Calculations with SevenNet-l3i5 in SevenNet were used to determine at which share of Al replaced by Ga the density of AlCuO2 (P6_3/mmc) comes to 5.258 g/cm³, within 0.050 g/cm³. Runs are available at 0, 25, 50, 75 and 100 % and at no other settings, which means the setting in question can only be one of these.

Starting at 100 %, the calculation gives 6.045 g/cm³. With the first run placed at an extreme setting and its result too high, the remaining choices all lay on one side of it. The search therefore continued with 75 %, and the result there was 5.801 g/cm³. From a straight line through the last two runs, the target should be reached at about 19 %. The next run is therefore made at 25 %, the nearest setting available, and gives 5.274 g/cm³. Since the value is within the tolerance, the search ends at this run, having used three runs in total.